This entry searches for the biaxial strain in its plane at which VSe2 (single layer) has an ionisation energy of 5.890 eV, within 0.004 eV. All runs use rSCAN in GPAW 26.7.0. Runs are available only at -1, 0, +1 and +2 %.

At 0 %, the first run gives 5.959 eV. That is too high. One run does not show which way to go. A second run is made at +1 %. It gives 5.966 eV.

The last step moved away from the target. A run on the other side, at -1 %, gives 5.890 eV. 5.890 eV at -1 % is close enough to 5.890 eV. The search ends after three runs.

The table below gives every run described above, in order.

| strain (%) | ionisation energy (eV) |
|---|---|
| 0 | 5.959 |
| 1 | 5.966 |
| -1 | 5.890 |